Tuning the maximum gap near the Fermi level of Si3GeO8 (C2/m) through the share of O replaced by F

The question is at which share of O replaced by F the maximum gap near the Fermi level of Si3GeO8 (C2/m) reaches 2.46 eV, within 0.05 eV. It is answered by PBEsol calculations in VASP. The crystal structures had been relaxed with PBE before these calculations. No settings other than 0, 4.17, 6.25 and 12.5 % are accessible for the runs.

The first run is made at 12.5 %, and 1.76 eV is obtained. Too low a value was returned by the first run, made at an extreme setting. This left settings on a single side, of which 6.25 % was taken next. It gave 2.31 eV. The linear estimate from the last two runs is about 4.5 %. At 4.17 %, the closest setting available, 2.56 eV is obtained. The target of 2.46 eV could not be met within the tolerance. It lies between the results for 4.17 % and 6.25 %, two neighbouring settings, of which 4.17 % comes closer with 2.56 eV. Interpolating linearly between the two results, 2.46 eV is reached at about 5.0 %.